Out of 14 crystals that contain thulium, which one comes to a volume per atom of 21.9 Å³, within 0.3 Å³? We check the candidates one after another with PBE in VASP 6.6.1. The mean atomic mass of every candidate is already known:

| candidate | mean atomic mass (u) |
|---|---|
| LaTm2Co4Si4 (Immm) | 75 |
| Tm2In4NiAu4 (P4/mmm) | 149 |
| TmZn8Cr4 (I4/mmm) | 69 |
| TmVMn4Fe7 (Imm2) | 64 |
| TmNiSn (Pnma) | 115 |
| Tm3Fe7C2 (P6_3/mmc) | 77 |
| TmCo4B4 (P4_2/nmc) | 50 |
| Tm2Cr5Ni12 (R-3m) | 69 |
| Tm2FeGe3 (Pnma) | 102 |
| TmMn3Cd2 (P6/mmm) | 93 |
| TmCr5Ga7 (Imm2) | 71 |
| Tm3Ni13B2 (P6/mmm) | 72 |
| Tb2TmGa8Ni3 (Immm) | 87 |
| TmAl7Fe5 (Imm2) | 49 |

Among crystals that contain thulium, a higher mean atomic mass has mostly gone together with a larger volume per atom in earlier results. That helps decide which candidate to try. The first candidate is TmAl7Fe5, with a volume per atom of 14.3 Å³. That falls short of the target, which points to a higher mean atomic mass. The choice is Tm2FeGe3, with a mean atomic mass of 102 u, and it comes out at 18.9 Å³. Drawing a straight line through the last two points suggests a mean atomic mass of roughly 137 u. The nearest remaining candidate is Tm2In4NiAu4 (149 u), which gives 22.0 Å³. This is the crystal we were looking for.